Finding a crystal with a chosen minimum direct gap among crystals of four elements

Which of 11 crystals of four elements has a minimum direct gap of 3.13 eV, within 0.09 eV? To find out, we calculate the minimum direct gap of one candidate after another with PBEsol+U in VASP 6.6.1. The geometries were taken from an earlier relaxation with PBEsol.

To guide the choice, the table below gives the known mean atomic mass of every candidate.

<table>
<tr><th>candidate</th><th>mean atomic mass (u)</th></tr>
<tr><td>Zn4Te2SeS (Amm2)</td><td>78</td></tr>
<tr><td>Na2Cu2TeO6 (C2/m)</td><td>36</td></tr>
<tr><td>Li2La2Ti3O10 (I4/mmm)</td><td>35</td></tr>
<tr><td>SrCaTi2O6 (P4/mmm)</td><td>32</td></tr>
<tr><td>ZrTiPb2O6 (Amm2)</td><td>65</td></tr>
<tr><td>Sr2ZrTiO6 (I4/m)</td><td>41</td></tr>
<tr><td>Sc3Zn2AlO8 (R-3m)</td><td>30</td></tr>
<tr><td>Mg3Zn2CdO6 (Cm)</td><td>34</td></tr>
<tr><td>Zr2HfTiSe8 (P-42m)</td><td>87</td></tr>
<tr><td>Mg2ZnHg3O6 (C2/m)</td><td>68</td></tr>
<tr><td>Sr2ScNbO6 (P4/mmm)</td><td>41</td></tr>
</table>

Among crystals of four elements, a higher mean atomic mass has mostly gone together with a smaller minimum direct gap in earlier results. The search uses this as a guide.

For ZrTiPb2O6, the first crystal calculated, the result is 2.18 eV.

The result lies below the target. We therefore move to a lower mean atomic mass and calculate Sr2ZrTiO6 (41 u), which yields 3.11 eV.

This is within the tolerance: Sr2ZrTiO6 has a value of 3.11 eV.